Our question is this: which biaxial strain in the (0001) plane brings the in-plane stress of GeSb4Te7 (P-3m1) to −0.74 GPa, to within 0.07 GPa? To find out, we run calculations with rev-vdW-DF2 in VASP 6.6.1. For this question, the runs are limited to -1, -0.5, +0.5 and +1 %. Other settings cannot be computed here.

For a start, we try −0.5 %, which gives −0.36 GPa. The value so far is too high. Since more stretching needs more tensile stress, the next run uses −1 %, and it gives −0.73 GPa. This falls within the tolerance, so the search is finished.